The task is to tune the pressure for Na2WO4 (spinel) until its minimum direct gap is 7.005 eV, give or take 0.030 eV. Each run is an HSE06@PBE calculation in GPAW. These calculations start from structures relaxed with PBE. The setting is limited to a fixed set. It can take 0, 5, 10 and 20 GPa, and nothing in between.

At 0 GPa, the first run gives 6.486 eV. As the first run was made at an end of the range and fell short, there is just one direction left to explore. Trying 10 GPa gives 6.989 eV. The tolerance is met, and no further run is needed.